### Screening films that contain antimony for a target ionisation energy

Candidates: 11 films that contain antimony. Target ionisation energy 5.115 eV ± 0.020 eV. One calculation per candidate, LDA, GPAW. Relaxation was done separately, with r2SCAN.

From earlier calculations, band gap is already available for each candidate:

```
candidate          crystal structure    film  band gap (eV)
Ga3Sb2P(100)                    Imm2   8.3 Å            0.8
AlIn2Sb3(11-20)                 P3m1   4.5 Å            1.2
Ga2BSbAs2(11-20)                P3m1   9.7 Å            0.6
AlSb(11-20)                 wurtzite  13.0 Å            1.0
Li2InSbSe4(100)                I-4m2   5.6 Å            0.8
Ga2InSbAs2(11-20)               P3m1   4.3 Å            1.3
CdSb(001)                       Pbca   8.5 Å            0.7
Al3BiSbAs(11-20)                P3m1   4.3 Å            1.6
Al2InSb3(010)                   Imm2  20.0 Å            0.6
KSbS2(001)                      C2/c  14.6 Å            1.2
AlGaSbAs(11-20)                  R3m   4.2 Å            1.5
```

Earlier results for films that contain antimony show that a larger band gap mostly goes with a higher ionisation energy. This guides the choice of candidates here.

Run 1, Ga2BSbAs2(11-20): ionisation energy 5.035 eV. Below target, so larger band gap next: Ga3Sb2P(100), band gap 0.8 eV, gives 5.003 eV. Ga3Sb2P(100) moved the result away from the target, against the rule of thumb. Band gap does not decide alone. Search continues. To bring the result up, AlSb(11-20) is calculated next, with a larger band gap of 1.0 eV. It gives 5.127 eV. That meets the target of 5.115 eV, so this crystal is the one looked for. Stopped after three runs.